The task is to find the share of Te replaced by S at which ZnTe (zinc blende) has a lattice parameter a of 6.02 Å, to within 0.04 Å. The calculations use PBE in the unnamed code. Our choice is restricted to 0, 25, 50, 75 and 100 %, because these are the only settings at which a run can be done.

The first run, at 75 %, gives 5.63 Å. The result falls short of the target. To see which way to go, we make a second run at 50 %, giving 5.82 Å. A straight line through the last two runs reaches the target at about 24 %. The nearest setting available is 25 %, and it gives 6.00 Å. Since this lies within the tolerance, we stop here.